**Finding the biaxial strain in the (111) plane that gives WO3 (ReO3 type) a chosen volume per atom**

Calculations with PBE in VASP determine the biaxial strain in the (111) plane that brings the volume per atom of WO3 (ReO3 type) to 13.890 Å³ within 0.020 Å³. The available settings are limited to -1.6, -0.8, 0, +0.8 and +1.6 %.

Run 1 at +0.8 %: 14.177 Å³.

−0.8 % comes next, because the value is too high and stretching a crystal usually gives it more volume. It yields 13.990 Å³.

A straight line through the last two runs reaches the target at about −1.66 %. The nearest available setting, −1.6 %, gives 13.895 Å³.

The search is complete after three runs, as this result lies within tolerance.